**Setting the density of HfN (rock salt) through the share of Hf replaced by Ti**

You want to know what share of Hf replaced by Ti brings the density of HfN (rock salt) to 7.82 g/cm³, give or take 0.40 g/cm³. I find out with PBEsol in the unnamed code. The available runs cover 0, 25, 50, 75 and 100 %, with nothing in between.

The first result, at 100 %, is 5.53 g/cm³. A value below the target came from the very first run, which used an extreme setting. Only the settings on the opposite side are left, and 75 % is tried next, giving 7.91 g/cm³. This meets the target 7.82 g/cm³ within the tolerance, so no further runs are needed. Interpolating between the results, I estimate exactly 7.82 g/cm³ at about 75.9 %.